We look among 9 crystals that contain lanthanum for one with a band gap of 2.791 eV, within 0.100 eV. Each candidate is calculated separately with HSE06 in Quantum ESPRESSO 7.5. Each crystal structure was first relaxed with PBE, and the calculations started from these geometries.

Below is the mean atomic mass of each candidate, known before the search starts.

| candidate | structure | mean atomic mass (u) |
|---|---|---|
| LaScO3 | P3m1 | 46.37 |
| LaYAl2O6 | R32 | 37.78 |
| La2O3 | P6/mmm | 65.16 |
| LaScAl2O6 | R32 | 33.38 |
| LaCl3 | P6_3/m | 61.31 |
| La2O3 | P-3m1 | 65.16 |
| LaYO3 | P3m1 | 55.16 |
| LaYS3 | P3m1 | 64.80 |
| La3AgSiS7 | P6_3 | 64.76 |

In earlier work on crystals that contain lanthanum, crystals with a higher mean atomic mass mostly had a smaller band gap. We rely on this trend, within crystals that contain lanthanum, to pick the next candidate.

We start with LaScO3 and obtain 5.031 eV. That is too high, so the next candidate has a higher mean atomic mass: La2O3 (P6/mmm), with 65.16 u. It gives 2.830 eV. This crystal matches the target of 2.791 eV, and the search ends after two runs.